Screening oxygen-doped crystals that contain nitrogen by change in volume per atom

We want to find, among 14 oxygen-doped crystals that contain nitrogen, one with a change in volume per atom of 0.36 % give or take 0.09 %. Each candidate is calculated in turn using SevenNet with SevenNet-l3i5.

Earlier calculations give the distance to the site's neighbours of all candidates, collected in the following table.

| candidate | crystal structure | defect | mean distance to neighbours (Å) |
|---|---|---|---|
| Zr3Hf2NbN6 | P2/m | O-doped, cell of 24 atoms | 2.360 |
| Si3Ge3N8 | P-6 | O-doped, cell of 28 atoms | 1.828 |
| TiN | rock salt | O-doped, cell of 32 atoms | 2.212 |
| BN | zinc blende | O-doped, cell of 54 atoms | 1.659 |
| ScAl2N3 | P-3m1 | O-doped, cell of 36 atoms | 2.174 |
| Ca3LiMgB3N6 | R-3m | O-doped, cell of 28 atoms | 1.313 |
| Na3N | P6/mmm | O-doped, cell of 32 atoms | 2.553 |
| Ge3N4 | P31c | O-doped, cell of 28 atoms | 1.968 |
| MgGeN2 | Pna2_1 | O-doped, cell of 32 atoms | 2.119 |
| Na2BrN | P-6m2 | O-doped, cell of 32 atoms | 1.425 |
| Ca2NCl | P-3m1 | O-doped, cell of 36 atoms | 2.483 |
| YSc2N3 | I4/mmm | O-doped, cell of 30 atoms | 2.368 |
| ScZr3N4 | Pm-3m | O-doped, cell of 32 atoms | 2.337 |
| YScAlN3 | P3m1 | O-doped, cell of 24 atoms | 2.290 |

Earlier results for oxygen-doped crystals that contain nitrogen show that those with a larger distance to the site's neighbours mostly have a smaller change in volume per atom. This guides which candidate to try next. The first candidate is O-doped Zr3Hf2NbN6, and its change in volume per atom comes out at 0.17 %. Too low, so we pick a candidate with a smaller distance to the site's neighbours. O-doped YScAlN3 has 2.290 Å and gives 0.41 %. That matches 0.36 % within the tolerance, so this crystal is the one, found after two runs.